The biaxial strain in the (001) plane is varied for ZrHf2SiO8 (I-4m2). The aim is a minimum direct gap of 4.19 eV, with a tolerance of 0.01 eV. VASP computes each run with PBEsol. Only the following settings can be computed: -1.5, -0.75, 0, +0.75 and +1.5 %.

First run: at 0 %, the value is 4.14 eV. The result falls short of the target. We need a second point to see the trend. At −0.75 %, the value is 4.10 eV. Draw a straight line through the last two points. It meets the target near +0.94 %. At +0.75 %, the closest setting, we get 4.17 eV. A straight line through the last two runs reaches the target at about +1.18 %. The nearest available setting is +1.5 %. It gives 4.19 eV. This is within the tolerance. The search ends.